At which strain along [100] under uniaxial stress does the density of HfTaC2 (P2/m) come to 13.294 g/cm³, within 0.010 g/cm³? Calculations with PBE, run in VASP, are used to answer this. Runs are restricted to the settings 0, +1.2, +2.4 and +3.6 %.

At 0 %, the first result is 13.480 g/cm³.

So far the result is too high. It is known that stretching a crystal usually lowers its density. The next setting was therefore +2.4 %, which gave 13.299 g/cm³.

With this, the target of 13.294 g/cm³ is matched within the tolerance. The search ends here.